Which of 12 crystals of three elements has a shear modulus of 56 GPa, within 4 GPa? We calculate the shear modulus for one candidate at a time, using PET-OMAD-S in UPET 0.3.1.

Earlier calculations give the volume per atom of each candidate. The table below lists these values.

| candidate | volume per atom (Å³) |
|---|---|
| Al2CoCu (Heusler) | 11.99 |
| Li2HgI4 (P-42m) | 35.14 |
| KLiS (P4/nmm) | 20.98 |
| Al3Sb2As (Imm2) | 26.89 |
| MgCd2S3 (Imm2) | 23.95 |
| HfNbSi4 (F222) | 15.06 |
| Al6Cu2Rh (P2/m) | 16.08 |
| Si8GeSn (P1) | 21.42 |
| HgCdSe2 (P-4m2) | 28.46 |
| Ge7Sn3Pb2 (Cm) | 28.55 |
| Ta2VC3 (Immm) | 10.30 |
| GaIn6Sb7 (R3m) | 33.78 |

In earlier results for crystals of three elements, crystals with a larger volume per atom mostly show a lower shear modulus. The choice of candidate follows this trend. The search opens with Ta2VC3, whose shear modulus turns out to be 163 GPa. We are above the target, so the next crystal should have a larger volume per atom. Ge7Sn3Pb2 fits, with 28.55 Å³, and gives 21 GPa. A linear estimate from the last two results points to a volume per atom of about 24.05 Å³. Among the remaining crystals, MgCd2S3 is closest at 23.95 Å³, and it yields 17 GPa. The result for MgCd2S3 moved away from the target, against the rule of thumb. So the volume per atom is not all that matters. The search goes on. We are below the target, so the next crystal should have a smaller volume per atom. Al6Cu2Rh fits, with 16.08 Å³, and gives 53 GPa. This is within the tolerance of the target, so this crystal is the one we were looking for.